The target is an ionisation energy of 5.100 eV, with a tolerance of 0.050 eV, and the candidates are 10 sheets that contain bismuth. Their ionisation energy is calculated individually with PBE+D3(BJ) in GPAW.

For each candidate, the table below gives the mean nearest-neighbour distance obtained in previous calculations.

| candidate | form | mean nearest-neighbour distance (Å) |
|---|---|---|
| Bi4Se3S3 | 2 layers | 2.806 |
| Bi2Te3 | turned 180°, Te over Te | 3.089 |
| BiSbTeSe2 | turned 180°, Se over Te | 2.898 |
| Bi2Se3 | parallel, Se over Bi | 2.898 |
| Bi3SbTe3Se3 | 2 layers | 2.916 |
| MnBi2Te4 | single layer | 2.962 |
| BiSbTe2S | 2 layers | 2.925 |
| BiSbI6 | single layer | 3.046 |
| Bi4BrCl3O4 | single layer | 2.580 |
| Bi2Sb4Te6Se3 | 2 layers | 2.983 |

For sheets that contain bismuth, previous calculations indicate that the ionisation energy is mostly lower where the mean nearest-neighbour distance is larger. The candidates are selected on this basis.

1. The first candidate is Bi2Se3, whose ionisation energy comes out as 5.604 eV.
2. The value lies above the target. Choosing a larger mean nearest-neighbour distance, the next candidate is Bi2Sb4Te6Se3 at 2.983 Å, giving 4.836 eV.
3. A straight line through the last two results places the target at a mean nearest-neighbour distance of about 2.954 Å. Of the remaining candidates, MnBi2Te4 comes nearest (2.962 Å), and it gives 4.642 eV.
4. Against the expected tendency, MnBi2Te4 lies further from the target than the previous candidate. The mean nearest-neighbour distance is thus not the only factor, and the search goes on. Being below the target, the result points to a crystal with a smaller mean nearest-neighbour distance. For Bi3SbTe3Se3, with 2.916 Å, the calculation gives 5.107 eV.

Since this crystal matches the target of 5.100 eV, the search concludes with it.